Which of 12 crystals of space group R3m has a band gap of 2.09 eV, within 0.10 eV? Band gap is calculated for one candidate at a time with PBE+D3 in SIESTA.

The following table lists the known mean atomic mass of each candidate.

| candidate | mean atomic mass (u) |
|---|---|
| Al5As3P2 | 42.2 |
| Mg2Zn3Te5 | 88.3 |
| Hg5Te4Se | 159.2 |
| SnPbSb2 | 142.4 |
| Al7BP8 | 28.0 |
| ZnCdTeSe | 96.1 |
| KClO3 | 24.5 |
| Mg2AsCl | 39.7 |
| Zn5Te4Se | 91.6 |
| BaCaI2F2 | 78.2 |
| Cd5Te4Se | 115.1 |
| Mg5Te4Se | 71.1 |

Among crystals of space group R3m, a higher mean atomic mass has mostly gone with a smaller band gap in earlier results, and the search uses this. The first candidate is KClO3. Its band gap is 4.53 eV. Since the value is above the target, ZnCdTeSe is chosen for its higher mean atomic mass (96.1 u). Result: 0.78 eV. Linear estimate from the last two results: mean atomic mass ≈ 71.1 u. Nearest remaining candidate: Mg5Te4Se (71.1 u), result 2.12 eV. The result matches 2.09 eV, so this crystal is the one sought. The search ends after three runs.